Calculations with PBEsol in the unnamed code serve to find the biaxial strain in the (0001) plane that brings the density of CoAgO2 (P6_3/mmc) to 7.709 g/cm³, to within 0.010 g/cm³. Calculations are available only at 0, +0.75, +1.5 and +2.25 %, so the answer must be chosen from these settings.

The first run, at +0.75 %, gives 7.627 g/cm³.

The value so far is too low. Since stretching a crystal usually lowers its density, the next run uses 0 %, which gives 7.706 g/cm³.

The result is within the tolerance, which ends the search after two runs.